## Matching a target minimum direct gap among crystals that contain antimony

Among 10 crystals that contain antimony, we look for one with a minimum direct gap of 3.2 eV, within 0.1 eV, calculating each candidate separately with WC in FLEUR. All geometries had been relaxed with PBEsol prior to the calculations reported here. For every candidate, the mean atomic mass is known in advance and given below.

| candidate | mean atomic mass (u) |
|---|---|
| K5CuSb2 (R-3m) | 62.82 |
| Al2SbP (P-4m2) | 51.67 |
| KSbF6 (Fm-3m) | 34.36 |
| NaSbO3 (R-3) | 38.55 |
| KSnSb (P6_3mc) | 93.19 |
| AlGaInSb3 (Imm2) | 96.13 |
| Al3Sb2As (P3m1) | 66.56 |
| Ca6SbPN2 (P4/mmm) | 42.12 |
| BaMg2Sb2 (P-3m1) | 85.89 |
| Al2SbP (P3m1) | 51.67 |

The choice here is guided by earlier results for crystals that contain antimony: a higher mean atomic mass mostly comes with a smaller minimum direct gap. Calculating Al2SbP (P3m1) first gives a minimum direct gap of 0.2 eV. The value falls short of the target, so the next choice is KSbF6, whose mean atomic mass is lower at 34.36 u. Its result is 5.5 eV. A linear estimate based on the last two results points to a mean atomic mass of about 41.87 u, and Ca6SbPN2, the nearest remaining candidate at 42.12 u, yields 0.5 eV. Next comes NaSbO3, whose mean atomic mass of 38.55 u is closest to the linear estimate of 37.93 u. Its result is 3.0 eV. The search ends here without a match. From the results so far and the rule that guided the search, the wanted crystal should have a mean atomic mass between 34.36 u and 38.55 u, but none of the untried candidates falls in that range. The closest result came from NaSbO3, at 3.0 eV.